## Worked example: tuning the density of Ga (Cmce) through the biaxial strain in the (100) plane

For Ga (Cmce), we look for the biaxial strain in the (100) plane at which the density comes to 5.523 g/cm³, allowing a deviation of 0.009 g/cm³. Each run uses PBE in GPAW 26.7.0. Calculations are available only at the following settings: 0, +1.2, +2.4 and +3.6 %.

We begin at 0 % and obtain 5.639 g/cm³. So far the result is too high. We know that stretching a crystal usually lowers its density. Following that, the next run uses +1.2 % and yields 5.581 g/cm³. Drawing a straight line through the last two points gives an estimate of about +2.4 %. We run the nearest setting, +2.4 %, and get 5.524 g/cm³. Here the result meets the target within the tolerance, and the search is complete after three runs.